Search among 9 crystals of space group P-3m1 that contain sulfur for one with a density of 2.85 g/cm³, with a tolerance of 0.20 g/cm³. The density of each candidate is calculated in turn, with r2SCAN+D3(BJ) in VASP. For guidance, the table gives the known mean atomic mass of every candidate.

| candidate | mean atomic mass (u) |
|---|---|
| ZrSeS | 67.4 |
| TaSnS4 | 71.3 |
| As4SeS | 68.5 |
| ZrSn3Se4S4 | 74.3 |
| Al2SeS | 41.2 |
| HfSeS | 96.5 |
| Sb4SeS | 99.7 |
| W2Se3S | 106.1 |
| Bi4SeS | 157.8 |

Guiding the choice: in earlier results for crystals of space group P-3m1 that contain sulfur, those with a higher mean atomic mass mostly had a higher density. For Sb4SeS, the first candidate, the calculated density is 6.09 g/cm³. With the value too high, ZrSeS comes next for its lower mean atomic mass of 67.4 u, and it gives 4.66 g/cm³. The result lies above the target, so the search moves to a lower mean atomic mass. Al2SeS, at 41.2 u, gives 2.95 g/cm³. That matches the target within tolerance, and the search ends with this crystal.